YScB2O6 (R-3): effective hole mass against biaxial strain in the (0001) plane

For YScB2O6 (R-3), the effective hole mass is to be brought to 1.723 mₑ within 0.006 mₑ by choosing the biaxial strain in the (0001) plane. Runs use PBE in GPAW. The available settings are 0, +1, +2 and +3 %, and no others.

At 0 %, the first calculation gives 1.657 mₑ. Since the first run sat at the edge of the available settings and its value was too low, the remaining settings all lie on one side. Of these, +2 % is tried next and gives 1.721 mₑ. The result is within the tolerance. The search is complete after two runs.